Calculations with r2SCAN in GPAW 26.7.0 are used to determine the biaxial strain in the (11-20) plane at which ZnCdSeS (P3m1) attains a minimum direct gap of 0.940 eV, to within 0.020 eV. It should be kept in mind that the available settings are restricted to -1.5, 0, +1.5 and +3 %, and no calculation can be performed between or beyond them.

Starting at 0 %, one obtains 1.317 eV. Being too high, this calls for a change of setting, but its direction cannot be told from one run. A second run at +3 % gives 0.941 eV. With this value inside the tolerance, the search comes to an end.